I looked for one of 10 crystals of space group P3m1 with a maximum zone-centre phonon frequency without LO shift of 639.26 cm⁻¹ within 20.00 cm⁻¹, calculating the candidates one by one with PBEsol in VASP 6.6.1.

The table below gives the volume per atom for each candidate, taken from earlier calculations.

```
candidate   volume per atom (Å³)
GaBiAsP                   26.967
MgCd2Se3                  27.529
InTlN2                    16.430
Sn2PbC3                   16.684
AlB3N4                     6.994
CuAg                      14.204
GeSnSeS                   23.892
GaIn2P3                   23.608
ZrTaCN                    11.729
Zn3HgTe2S2                25.067
```

For crystals of space group P3m1, previous results suggest that where the volume per atom is larger, the maximum zone-centre phonon frequency without LO shift is mostly lower. I let that guide the search.

1. The search began with CuAg, giving 232.36 cm⁻¹.
2. Too low, so I moved to a crystal with a smaller volume per atom, namely AlB3N4 (6.994 Å³), which gave 1204.08 cm⁻¹.
3. A straight line through the last two results puts the target at a volume per atom of about 11.185 Å³. Of those left, ZrTaCN comes nearest with 11.729 Å³, and it gave 653.66 cm⁻¹.

So this is the crystal in question, and the search ended after three runs.